NbO (Pm-3m): setting the maximum zone-centre phonon frequency without LO shift by varying the pressure

For NbO (Pm-3m), the pressure is sought at which the maximum zone-centre phonon frequency without LO shift comes to 489.25 cm⁻¹ (within 2.00 cm⁻¹). Calculations with PET-OMAD-S in UPET 0.3.1 were used for this. It should be kept in mind that calculations are possible at 0, 1.5, 3 and 6 GPa and at no other settings.

At 0 GPa, a value of 480.78 cm⁻¹ is obtained. The first run was made at an extreme of the available settings, and its result was too low. Only settings on one side therefore remain, so 3 GPa was tried next. This gave 498.05 cm⁻¹. A linear estimate from the last two runs puts the target at about 1.5 GPa. The closest setting available, 1.5 GPa, was used and gives 489.47 cm⁻¹. That lies within the tolerance, and no further runs were needed.